Calculations with PBEsol in VASP were used to find the strain along [100] under uniaxial stress that brought the volume per atom of Ti4Nb4Si5Ge3 (Pm) to 15.339 Å³, within 0.004 Å³. We could run the calculations at -1.5, -0.75, 0, +0.75 and +1.5 %, and at no other settings.

The series began at -0.75 %, with a result of 15.322 Å³. Result too low. Because stretching a crystal usually gives it more volume, the search moved to 0 %, which returned 15.342 Å³.

The result lay within the tolerance, so the search stopped there. Interpolating between runs, exactly 15.339 Å³ would have been reached at about -0.112 %.